Aim: the thickness of a film with (001) faces that brings the net spin moment per atom of FeSi (P2_13) to 0.21 μB, within 0.02 μB. Method: PBEsol in VASP 6.6.1. The set of settings I can compute is fixed to 4.4, 6.6, 8.8 and 11.1 Å, and no other setting can be checked.

Run 1 is at 6.6 Å. It gives 0.33 μB. The value is above the target, and one run does not show the direction. A second run at 4.4 Å gives 0.74 μB.

The last step went the wrong way, so I go to 8.8 Å, on the other side. It gives 0.25 μB. The last change was correct in direction but insufficient. The run at 11.1 Å gives 0.20 μB. This is close enough to 0.21 μB, so no further run is needed.